Runs with PBEsol in VASP are used to find the biaxial strain in the (010) plane that brings the volume per atom of Fe2NiPt (Pmmm) to 12.300 Å³, within 0.020 Å³. The choice is limited to 0, +1.5, +3 and +4.5 %, since runs are possible only there.

The first run, at 0 %, gives 12.147 Å³. +1.5 % comes next and gives 12.310 Å³. It was chosen because the value so far is too low and stretching a crystal usually gives it more volume. The result is within the tolerance, and no further run is needed.